### Finding a crystal with a given ionisation energy among films with (11-20) faces

Using PBEsol+D3 in GPAW, we calculate the ionisation energy of 12 films with (11-20) faces one at a time until we find one that reaches 4.97 eV within 0.04 eV. The crystal structures used here had been relaxed beforehand with PBEsol.

Each candidate's band gap is already available from earlier calculations, and the table below sets these values out.

| candidate | crystal structure | film | band gap (eV) |
|---|---|---|---|
| Cd2PI(11-20) | P3m1 | 4.3 Å | 2.3 |
| Al2PN(11-20) | P3m1 | 6.9 Å | 1.5 |
| Ga3SbAsP(11-20) | P3m1 | 6.1 Å | 0.2 |
| Ga2InP3(11-20) | P3m1 | 7.9 Å | 1.2 |
| AlGaInAs3(11-20) | P3m1 | 8.2 Å | 1.0 |
| Cd2HgTe2Se(11-20) | P3m1 | 9.0 Å | 1.1 |
| Ga3AsP2(11-20) | P3m1 | 7.8 Å | 1.1 |
| SnGeSiC(11-20) | P3m1 | 7.4 Å | 0.3 |
| MgZnNF(11-20) | P-6m2 | 7.0 Å | 1.4 |
| Al2InAsP2(11-20) | P3m1 | 10.0 Å | 0.9 |
| Bi2TeSe(11-20) | R-3m | 4.7 Å | 0.2 |
| AlGaAsN(11-20) | P3m1 | 3.6 Å | 2.3 |

Within films with (11-20) faces, earlier results show that a higher ionisation energy is mostly found together with a larger band gap, and we let this guide the choice.

1. The search opens with Ga3AsP2(11-20), whose calculated ionisation energy is 5.24 eV.
2. As the last result is too high, we pick Al2InAsP2(11-20), whose band gap of 0.9 eV is smaller, and find 5.44 eV.
3. Contrary to the rule of thumb, Al2InAsP2(11-20) took us further from the target, which shows that the band gap does not decide everything. The search goes on. Since the result is too high, Ga3SbAsP(11-20) comes next. Its band gap of 0.2 eV is smaller. The calculation gives 4.96 eV.

This crystal thus meets the target of 4.97 eV within the tolerance, and the search is complete after three runs.